### Biaxial strain in the (100) plane as a means of setting the density of MnFe2Co (Cmmm)

Using UPET 0.3.1 at the PET-OMat-S level, we search for the biaxial strain in the (100) plane at which MnFe2Co (Cmmm) attains a density of 8.193 g/cm³, to within 0.020 g/cm³. The settings considered here are limited to 0, +1.5, +3 and +4.5 %.

A first run is performed at 0 % and gives 8.300 g/cm³.

The present value is too high. Because stretching a crystal usually lowers its density, the appropriate next setting is +3 %, and this yields 8.072 g/cm³.

A straight line through the last two runs reaches the target at approximately +1.4 %. The nearest available setting, +1.5 %, gives 8.188 g/cm³.

As this matches 8.193 g/cm³ within the tolerance, the procedure is complete after three runs.